The aim is to find the biaxial strain in the (0001) plane at which HfSeS (P-3m1) has a volume per atom of 23.0 Å³, within 0.1 Å³. Method: PBE+D3(BJ) in the unnamed plane-wave code. Calculations can be done at -1.5, 0, +1.5 and +3 % and at no other setting.

A run at −1.5 % yields 22.4 Å³. The value so far is too low. Since stretching a crystal usually gives it more volume, the next setting is 0 %. It gives 23.0 Å³. This meets the target of 23.0 Å³ within the tolerance, and the search ends after two runs.